Which of 8 crystals that contain titanium has a Debye temperature of 646.72 K, within 20.00 K? We calculate the Debye temperature for one candidate at a time, with optB88-vdW in SIESTA. We start from the mean nearest-neighbour distance values of the candidates, which come from earlier calculations:

| candidate | structure | mean nearest-neighbour distance (Å) |
|---|---|---|
| TiO2 | P4_2/mnm | 1.961 |
| TiPt3 | Cu3Au type | 2.795 |
| TiCo2Sn | Heusler | 2.636 |
| TiN | rock salt | 2.127 |
| TiZn3 | Cu3Au type | 2.758 |
| ZrTiN2 | P4/mmm | 2.222 |
| Ba2TiPbO6 | Fm-3m | 2.199 |
| TiZnNi2 | Pmmm | 2.537 |

Earlier results for crystals that contain titanium show that those with a larger mean nearest-neighbour distance mostly have a lower Debye temperature. We use this to guide the choice.

First comes TiN: 927.37 K.

Too high. We pick a crystal with a larger mean nearest-neighbour distance, TiZnNi2 (2.537 Å), and get 397.48 K.

That is too low, so the next crystal should have a smaller mean nearest-neighbour distance: Ba2TiPbO6, with 2.199 Å. It gives 462.92 K.

Here the search finds nothing. Going by the results and by the rule that guided the search, the mean nearest-neighbour distance of the wanted crystal should lie between 2.127 Å and 2.199 Å. No untried candidate has a mean nearest-neighbour distance in that range. Of all results, the one for Ba2TiPbO6 came closest, at 462.92 K.